Films that contain copper screened for a target surface energy

Out of 10 films that contain copper, one with a surface energy of 0.417 J/m² is wanted, within 0.060 J/m². The surface energy of each candidate is calculated separately, with PET-OMAD-S in UPET.

The following table gives the mean nearest-neighbour distance of the candidates, based on earlier calculations.

```json
[
  {"candidate": "Ti2CuAu(110)", "crystal structure": "P4mm", "film": "4.5 Å", "mean nearest-neighbour distance (Å)": 2.536},
  {"candidate": "CuAuSnBi(11-20)", "crystal structure": "P3m1", "film": "6.5 Å", "mean nearest-neighbour distance (Å)": 2.659},
  {"candidate": "CuS2(001)", "crystal structure": "Pa-3", "film": "11.4 Å", "mean nearest-neighbour distance (Å)": 2.151},
  {"candidate": "AlCu3(010)", "crystal structure": "P2_1/m", "film": "8.1 Å", "mean nearest-neighbour distance (Å)": 2.447},
  {"candidate": "ZrCuSi2(100)", "crystal structure": "P4/nmm", "film": "7.4 Å", "mean nearest-neighbour distance (Å)": 2.452},
  {"candidate": "AlCuRu(110)", "crystal structure": "half-Heusler", "film": "6.0 Å", "mean nearest-neighbour distance (Å)": 2.393},
  {"candidate": "GaCuSe2(110)", "crystal structure": "I-42d", "film": "7.8 Å", "mean nearest-neighbour distance (Å)": 2.350},
  {"candidate": "CuPt(11-20)", "crystal structure": "R-3m", "film": "5.5 Å", "mean nearest-neighbour distance (Å)": 2.538},
  {"candidate": "CuBS2(110)", "crystal structure": "I-42d", "film": "5.3 Å", "mean nearest-neighbour distance (Å)": 1.943},
  {"candidate": "LaCuSb2(100)", "crystal structure": "P4/nmm", "film": "6.6 Å", "mean nearest-neighbour distance (Å)": 2.829}
]
```

For films that contain copper, earlier results indicate that the surface energy is mostly higher where the mean nearest-neighbour distance is larger. The choice of candidates follows this trend. The search begins with ZrCuSi2(100). Its surface energy is 2.000 J/m². This is too high, so the next candidate has a smaller mean nearest-neighbour distance: CuBS2(110), whose mean nearest-neighbour distance is 1.943 Å. It gives 0.414 J/m². This is the crystal the search was looking for.